**Searching crystals of space group Pm-3m for a target density of states near the Fermi level**

The question here is which of 10 crystals of space group Pm-3m has a density of states near the Fermi level of 0.366 states/eV per atom, to within 0.020 states/eV per atom. We calculate the density of states near the Fermi level for one candidate at a time with BEEF-vdW in VASP.

The volume per atom of each candidate is already known from earlier calculations and is listed below.

```
candidate  volume per atom (Å³)
Y3AlO                    21.250
Y3ScO                    23.237
Zr4C3N                   12.857
Y3GaO                    20.973
HfNb3CN3                 11.164
Y3InO                    22.108
HfTi3CN3                 10.362
HfTa3CN3                 11.120
Hf3CuN4                  11.362
Hf4C3N                   12.334
```

For crystals of space group Pm-3m, previous results suggest that the density of states near the Fermi level is usually higher when the volume per atom is larger. This steers the search.

The first candidate is HfNb3CN3, and its density of states near the Fermi level comes out as 0.491 states/eV per atom. The result is too high. Choosing a smaller volume per atom, we take HfTi3CN3, whose volume per atom is 10.362 Å³, and get 0.371 states/eV per atom. That matches the target of 0.366 states/eV per atom, and the search stops after two runs.